# Search for the share of Na replaced by Li that yields a target density in Na (bcc)

This search addresses the share of Na replaced by Li at which Na (bcc) attains a density of 0.573 g/cm³ (tolerance 0.020 g/cm³), using UPET 0.3.1 at the PET-OMat-S level. Calculations were restricted to 0, 37.5, 87.5 and 100 %.

The search is started at 87.5 %, where 0.672 g/cm³ is obtained. The result is too high. Since a single run does not indicate which direction to take, a further calculation at 0 % is made, yielding 1.034 g/cm³. The last step went in the wrong direction, so 100 %, on the other side, is tried next, giving 0.572 g/cm³. The tolerance is therefore satisfied, and the search was completed after three runs. An interpolated setting of about 99.9 % is obtained for a value of exactly 0.573 g/cm³.